This search looks for a crystal with a density of states near the Fermi level of 0.64 states/eV per atom, within 0.04 states/eV per atom, among 10 crystals of the Cu3Au type. Each candidate is calculated separately with r2SCAN+D3(BJ) as implemented in VASP.

Values of mean nearest-neighbour distance for the candidates, as obtained in earlier calculations, are collected below.

```
candidate  mean nearest-neighbour distance (Å)
MgAg3                                    2.888
La3Pb                                    3.563
Ag3Sn                                    2.961
LaIn3                                    3.349
La3Sn                                    3.538
La3Tl                                    3.555
Ag3Au                                    2.883
LaPb3                                    3.470
La3In                                    3.561
La3Al                                    3.497
```

Earlier results for crystals of the Cu3Au type show that those with a larger mean nearest-neighbour distance mostly have a higher density of states near the Fermi level. This guides the choice of candidates. The search begins with La3Pb, which gives 1.39 states/eV per atom. The result is too high. The next candidate therefore has a smaller mean nearest-neighbour distance: Ag3Sn, at 2.961 Å, which gives 0.28 states/eV per atom. As the result lies below the target, LaPb3 is chosen next for its larger mean nearest-neighbour distance of 3.470 Å. It yields 0.63 states/eV per atom. With this result the target of 0.64 states/eV per atom is met within the tolerance, and the search among the crystals ends here.